I wanted one of 12 crystals that contain selenium with a maximum zone-centre phonon frequency without LO shift of 216.3 cm⁻¹, within 10.0 cm⁻¹. The candidates were calculated one by one with r2SCAN in the unnamed plane-wave code. The table lists the mean atomic mass of each candidate, which was known beforehand:

```json
[
  {"candidate": "MgCd5Se3S3", "structure": "P3m1", "mean atomic mass (u)": 76.62},
  {"candidate": "Cd2PbTe2Se", "structure": "Cm", "mean atomic mass (u)": 127.70},
  {"candidate": "BeCd2Se2S", "structure": "I-4m2", "mean atomic mass (u)": 70.64},
  {"candidate": "BaZrSe3", "structure": "cubic perovskite", "mean atomic mass (u)": 93.09},
  {"candidate": "HgPbSeS", "structure": "Pmm2", "mean atomic mass (u)": 129.71},
  {"candidate": "AlAgSeS", "structure": "I2_12_12_1", "mean atomic mass (u)": 61.47},
  {"candidate": "AlGaCu2Se4", "structure": "I-4", "mean atomic mass (u)": 67.46},
  {"candidate": "CdCu2SiSe2S2", "structure": "Fmm2", "mean atomic mass (u)": 61.21},
  {"candidate": "Sn8Te4SeS3", "structure": "R-3m", "mean atomic mass (u)": 102.20},
  {"candidate": "Mg3ZnSe4", "structure": "Cmmm", "mean atomic mass (u)": 56.77},
  {"candidate": "K3PSe2S2", "structure": "Fmm2", "mean atomic mass (u)": 46.29},
  {"candidate": "MgZn3Se4", "structure": "P3m1", "mean atomic mass (u)": 67.04}
]
```

For crystals that contain selenium, earlier results suggest that those with a higher mean atomic mass mostly have a lower maximum zone-centre phonon frequency without LO shift. That helps narrow down which candidate to try.

Starting with CdCu2SiSe2S2, the calculated maximum zone-centre phonon frequency without LO shift is 463.2 cm⁻¹.

That's too high, so next is a crystal with a higher mean atomic mass: Sn8Te4SeS3, at 102.20 u. It gives 153.0 cm⁻¹.

From the last two results, a linear estimate gives a mean atomic mass of about 93.84 u. Of the remaining crystals, BaZrSe3 is nearest with 93.09 u. Its result is 209.9 cm⁻¹.

This crystal fits 216.3 cm⁻¹, which means the search is over after three runs.